We want to find the biaxial strain in the (0001) plane at which HfW3C2 (P6_3/mmc) has a density of 15.49 g/cm³, give or take 0.03 g/cm³. To find it, we run WC calculations in GPAW. The available settings are limited to -2, -1, 0, +1 and +2 %.

We start at 0 % and get 15.78 g/cm³. Our current value is too high, and stretching a crystal usually lowers its density. The search therefore moves to +2 %, which gives 15.47 g/cm³.

This is close enough to the target, and no further runs are needed. Between the runs, the value would pass exactly 15.49 g/cm³ at about +1.87 %, judging by interpolation.